The task was to find the biaxial strain in the (0001) plane that brought the mean nearest-neighbour distance of LiCl (wurtzite) to 2.3473 Å, within 0.0010 Å. Each run was a PBEsol calculation done in Quantum ESPRESSO 7.5. We restricted ourselves to -2.4, -1.6, -0.8 and 0 %, because no calculations could be carried out at any other setting.

At -2.4 %, the first calculation gave 2.3325 Å.

At this point the value was too low. We knew that stretching a crystal usually moves its atoms apart, so we chose -0.8 % as the next setting, on the side that this pointed to. It gave 2.3467 Å. This met the target of 2.3473 Å within the tolerance, so we stopped.